## How the minimum optical phonon frequency of LiAlO2 (R-3m) depends on biaxial strain in the (0001) plane: status of the search

For LiAlO2 (R-3m), I want to know at which biaxial strain in the (0001) plane the minimum optical phonon frequency equals 239 cm⁻¹ to within 2 cm⁻¹. I run Quantum ESPRESSO 7.5 with PBE at a series of settings to find out. For this question I am limited to the settings -1, 0, +1 and +2 %, and I cannot place runs between them.

My first calculation was at 0 %. The result is 230 cm⁻¹. This is too low. One run does not tell me which direction to go, so I made a second run at +1 %, which gives 220 cm⁻¹. Fitting a line to the last two runs puts the target at about -0.9 %, so I went to -1 % as the nearest setting. It gives 240 cm⁻¹. Since this is within the tolerance, no further runs were needed.